Finding the pressure that gives TaAlCoRu (P4mm) its wanted volume per atom

Which pressure gives TaAlCoRu (P4mm) a volume per atom of 13.79 Å³, within 0.02 Å³, is the question here, and calculations with PBE in CP2K settle it. Runs are available at 0, 2, 4 and 6 GPa and at no other settings.

At 0 GPa, the first calculation yields 14.06 Å³.

The value so far is too high. Since pressure lowers the volume per atom, the search moves to 4 GPa, which gives 13.80 Å³. The value now falls within the tolerance, which ends the search after two runs.